Finding a target transverse speed of sound among crystals that contain molybdenum

Question: which of 12 crystals that contain molybdenum has a transverse speed of sound of 2.427 km/s, within 0.080 km/s? Transverse speed of sound was calculated one candidate at a time with PBEsol in the unnamed plane-wave code. Earlier calculations give the following mean nearest-neighbour distances for the candidates:

```
candidate   structure  mean nearest-neighbour distance (Å)
Nb2Mo           P-3m1                               2.7645
VMoGe4           Cmmm                               2.6492
Nb2MoCN2       I4/mmm                               2.1514
TaWMoN3          P3m1                               2.1741
W2MoSi6          C2/m                               2.5909
VMoN2            Pmm2                               2.0912
Ti3Mo3C2O4      P-3m1                               2.1610
NbPt2Mo5        P-4m2                               2.5625
HfTi2MoN4        P4mm                               2.0946
AgIrWMo          Pmm2                               2.7469
TiMoSi           Fmmm                               2.5308
NbWMo2           P2/m                               2.7326
```

In crystals that contain molybdenum, the mean nearest-neighbour distance and transverse speed of sound have mostly moved in opposite directions in earlier results: a larger mean nearest-neighbour distance, a lower transverse speed of sound. That is used to pick the next candidate.

The first run, for TaWMoN3, gives 3.693 km/s. That is above target. Next is NbPt2Mo5, with a larger mean nearest-neighbour distance of 2.5625 Å. Result: 2.725 km/s. A straight line through the last two results puts the target at a mean nearest-neighbour distance of about 2.6821 Å. The closest remaining candidate is VMoGe4 (2.6492 Å), which gives 3.935 km/s. The rule of thumb fails for VMoGe4: its result is further from the target, so mean nearest-neighbour distance is not all that counts. Since the value is too high, a larger mean nearest-neighbour distance is needed. Nb2Mo, with 2.7645 Å, gives 2.459 km/s. This crystal meets the target within the tolerance. Total: four runs.